Target: a formation energy of −0.2240 eV/atom, within 0.0100 eV/atom, among 8 crystals of space group C2 that contain tellurium. Candidates are run one by one with PBEsol in GPAW 26.7.0. Known volume per atom of the candidates, from earlier calculations, is listed below.

| candidate | volume per atom (Å³) |
|---|---|
| In2Cu2TeS3 | 22.7 |
| Ga3In5Te8 | 29.3 |
| Sn2Pb4TeSeS4 | 26.7 |
| Ga2Ag2TeSe3 | 25.7 |
| Mg2Ag4SiGeTe8 | 30.6 |
| Ga2Cu2TeS3 | 20.4 |
| CdHg2Te3 | 29.9 |
| ScAlCdTe2S2 | 28.6 |

Guide for crystals of space group C2 that contain tellurium, from earlier results: a larger volume per atom mostly comes with a higher formation energy.

Ga2Ag2TeSe3 is run first and yields −0.3601 eV/atom. The result falls short, so the search moves to a larger volume per atom: ScAlCdTe2S2 (28.6 Å³) yields −0.8438 eV/atom. ScAlCdTe2S2 goes the wrong way despite its volume per atom. Other factors count too, and the search continues. To bring the value up, Mg2Ag4SiGeTe8 follows, whose volume per atom of 30.6 Å³ is larger. Result: −0.2198 eV/atom. This is the crystal the search was for, and no further candidate is checked.